# Minimum direct gap of SiSn3O8 (R-3) as a function of biaxial strain in the (0001) plane

This part of the data set records a search for the biaxial strain in the (0001) plane that brings the minimum direct gap of SiSn3O8 (R-3) to 0.824 eV, to within 0.010 eV, using calculations with optB88-vdW in SIESTA 5.4.2. The settings available for runs are -1, -0.5, 0, +0.5 and +1 %, and each run uses exactly one of them.

The search begins at 0 %, where the result is 0.697 eV. This is too low, and a single run does not show which way to move, so a second run is made at +0.5 %, which gives 0.640 eV. A linear estimate from the last two runs places the target near −1.11 %, so the next run is made at the nearest available setting, −1 %. It yields 0.817 eV. The result falls within the tolerance around the target 0.824 eV, which ended the search after three runs.